## ZrTiN2 (P4/mmm): finding the pressure that gives a chosen volume per atom

This search looks for the pressure that brings the volume per atom of ZrTiN2 (P4/mmm) to 10.646 Å³, with a tolerance of 0.010 Å³, using PET-OMAD-S calculations run in UPET 0.3.1. The available settings for this search are 0, 1.5, 3 and 6 GPa, so the answer has to be taken from these alone.

The initial setting is 3 GPa, and it gives 10.534 Å³. Because pressure lowers the volume per atom, a result that is too low tells us which side of the range to try next. We therefore choose 1.5 GPa and obtain 10.592 Å³. Based on a linear estimate through the last two runs, the target should lie at about 0.1 GPa. At 0 GPa, the nearest available setting, the result is 10.652 Å³. This is within the tolerance of the target, so the search ends here.